The aim is to identify one of 12 crystals of four elements with a maximum zone-centre phonon frequency without LO shift of 189.0 cm⁻¹, accurate to 20.0 cm⁻¹, and MACE-MPA-0 calculations in MACE 0.3.16 are carried out candidate by candidate. For all candidates the mean atomic mass is available in advance, as the following table shows.

| candidate | structure | mean atomic mass (u) |
|---|---|---|
| Ba2MnCoO6 | P4/mmm | 48.45 |
| MgIn2GeO6 | P-6m2 | 42.26 |
| BaCaTi2O6 | P-6m2 | 36.91 |
| MnFeCo9Pt | P3m1 | 69.69 |
| LaTiSO6 | P312 | 34.98 |
| Sc2AlGa3N6 | Cm | 34.18 |
| ZnCdHgTe3 | Imm2 | 126.86 |
| Sr3Zr2HfO9 | P-3m1 | 51.19 |
| Sr2TiNbO6 | I4/m | 41.20 |
| BaZr2PbO6 | I4mm | 62.30 |
| La2AlGaS6 | P4/mmm | 56.69 |
| HfCu2GeO4 | P-3m1 | 55.28 |

Among crystals of four elements, earlier results indicate that a higher mean atomic mass mostly goes together with a lower maximum zone-centre phonon frequency without LO shift, which served as a guide in selecting the next candidate.

The first candidate is LaTiSO6, whose maximum zone-centre phonon frequency without LO shift comes out as 669.2 cm⁻¹.

Because the last value is too high, MnFeCo9Pt is chosen next for its higher mean atomic mass of 69.69 u, yielding 231.8 cm⁻¹.

The value lies above the target, which points to a candidate whose mean atomic mass is higher. For ZnCdHgTe3, with 126.86 u, the result is 156.6 cm⁻¹.

Taken together, the results obtained so far and the rule that guided the search place the desired crystal at a mean atomic mass between 69.69 u and 126.86 u, yet none of the untried candidates falls within that window. The closest value came from ZnCdHgTe3, at 156.6 cm⁻¹.